We determine, with LDA in SIESTA 5.4.2, the biaxial strain in the (010) plane at which TiNbVMoSi4 (Pmm2) attains a strain normal to the plane of -1.14 % to within 0.20 %. Calculations are available only at -2.4, -1.2, +1.2 and +2.4 %.

The run at -1.2 % returns 1.12 %. The value is too high. Since a crystal that is stretched in a plane usually gets thinner across it, the next setting is +2.4 %, which gives -2.39 %. The linear estimate is about +1.1 %. Its nearest available setting, +1.2 %, returns -1.13 %. This is within tolerance, and the search ends.